The aim here is to find the biaxial strain in the (0001) plane at which Si4PbC5 (R3m) has a mean nearest-neighbour distance of 1.9194 Å, within 0.0006 Å. The mean nearest-neighbour distance was calculated with PBE in VASP. Only the settings -1.2, 0, +1.2 and +2.4 % are accessible in these calculations.

A first run at −1.2 % gives 1.9119 Å.

Our value is too low. We know that stretching a crystal usually moves its atoms apart, so the next setting to try is +1.2 %, and it yields 1.9198 Å. This is within the tolerance of the target, and the search ends here.